This section looks for a crystal among 13 crystals of four elements whose effective hole mass is 0.549 mₑ, within 0.070 mₑ. Candidates are calculated one after another with PBE+U in VASP 6.6.1. For the crystal structures, a prior relaxation with PBEsol was used. From earlier calculations, the candidates have the following values of the band gap.

```
candidate   structure  band gap (eV)
CdPbSeS          P3m1          1.031
KYTi2O6         I-42m          2.655
Ti2GePbO6      P4/mmm          2.303
MnCdTeSe          R3m          0.645
Li2NbBiO6         R-3          1.477
HgPbSeS          P3m1          0.350
Ba3Ti2SnO9       Cmmm          2.794
Cd2SeSO8         Amm2          2.323
NaScZn4N4        P2/m          1.392
KYHf2O6         I-42m          4.153
Zr2HfTiO8          Pm          3.631
MgCr4CdSe8      F-43m          0.663
Zn4TeSe2S          Cm          1.186
```

Earlier results for crystals of four elements show that those with a larger band gap mostly have a larger effective hole mass. This guides the choice of candidates.

First in line is Cd2SeSO8, with an effective hole mass of 1.587 mₑ.

That is too high, so a crystal with a smaller band gap comes next: MgCr4CdSe8, with 0.663 eV. It gives 0.504 mₑ.

That makes it the crystal sought, and the search stops after two runs.